Screening point defects in crystals that contain germanium for a specified maximum gap near the Fermi level

Among 11 point defects in crystals that contain germanium, one is sought whose maximum gap near the Fermi level lies within 0.1 eV of 3.2 eV. Each candidate is calculated in turn with r2SCAN in the unnamed plane-wave code.

Earlier calculations give the following values of distance to the site's neighbours for the candidates.

```
candidate  crystal structure                      defect  mean distance to neighbours (Å)
Na2Ge3P3                C2/m  Sb-doped, cell of 48 atoms                             2.64
Ge                  P4_32_12  Sn-doped, cell of 48 atoms                             2.63
Si9Ge5                   R3m  Sb-doped, cell of 42 atoms                             2.59
Si3Ge4                  Imm2                    8.33% As                             2.50
Si7Ge                     Cm                    3.57% Al                             2.44
Cu2HgGeS4             Pmn2_1  Cd-doped, cell of 32 atoms                             2.55
Li2GeO3               Cmc2_1  Cl-doped, cell of 36 atoms                             2.31
GeTe                     R3m  Ti-doped, cell of 32 atoms                             2.97
Si3Ge4Sn               P-43m  Ga-doped, cell of 32 atoms                             2.42
ZrSiGe2O8               C2/m  Bi-doped, cell of 48 atoms                             2.16
Ge2SnO6                 C2/c  Ga-doped, cell of 36 atoms                             1.99
```

Earlier work on point defects in crystals that contain germanium shows that a larger distance to the site's neighbours is mostly found together with a smaller maximum gap near the Fermi level, and this is used to direct the search. Candidate 1: Si7Ge with 3.57% Al. Result: 0.7 eV. This is too low, so a crystal with a smaller distance to the site's neighbours is taken next: Bi-doped ZrSiGe2O8, with 2.16 Å. It gives 1.4 eV. Since the value lies below the target, Ga-doped Ge2SnO6 is chosen for its smaller distance to the site's neighbours of 1.99 Å. Its result is 3.2 eV. The crystal sought has thus been found, and the search is complete.